### Finding the biaxial strain in the (001) plane that gives Cs2Au2Br5Cl (Fmm2) a wanted minimum direct gap

The question is which biaxial strain in the (001) plane gives Cs2Au2Br5Cl (Fmm2) a minimum direct gap of 1.12 eV, allowing a deviation of 0.02 eV. I answer it with GPAW 26.7.0, at the HSE06@PBE level. The structures used here had been relaxed beforehand with PBE, not with the method of the calculations themselves. Only the settings -1.5, 0, +1.5 and +3 % are open to calculation.

Beginning with 0 %, I get 1.33 eV. The value is above the target. A single run does not tell me the direction, so I try +1.5 % next and get 1.46 eV. A linear estimate from the last two runs puts the target near -2.4 %. I run at -1.5 %, the closest available setting, and get 1.12 eV. The result falls inside the tolerance, and I stop the search at this point.

I list all runs described above in the order in which I made them.

| strain (%) | minimum direct gap (eV) |
|---|---|
| 0 | 1.33 |
| 1.5 | 1.46 |
| -1.5 | 1.12 |